AlN (zinc blende): adjusting biaxial strain in the (111) plane to reach a wanted mean nearest-neighbour distance

The question is at which biaxial strain in the (111) plane the mean nearest-neighbour distance of AlN (zinc blende) reaches 1.8941 Å, to within 0.0010 Å. We answer it by calculation with PBE+D3(BJ)-ATM in the unnamed code. It is worth stating the constraint explicitly: the only settings available for runs are -2, -1, 0, +1 and +2 %.

At −1 %, the starting point, the result is 1.8819 Å. The value so far is too low. Since stretching a crystal usually moves its atoms apart, the next setting should lie on the side this indicates, and so we take +1 %, which gives 1.8972 Å. The target lies between the results at −1 % and +1 %, so we try 0 %, which lies between them. It gives 1.8946 Å. That meets the tolerance, and we can stop after three runs.